Using r2SCAN in VASP 6.6.1, we look for the strain along [100] under uniaxial stress at which Si5Ge6Sn (Pm) has a density of 4.250 g/cm³, give or take 0.004 g/cm³. Runs are limited to -1.6, -0.8, 0, +0.8 and +1.6 %, and no other setting can be chosen.

Our first setting is +0.8 %. The result is 4.271 g/cm³. The next run uses +1.6 %. It was chosen because the value so far is too high and because stretching a crystal usually lowers its density. The result is 4.250 g/cm³. With that, the target is reached within the tolerance and the workflow stops.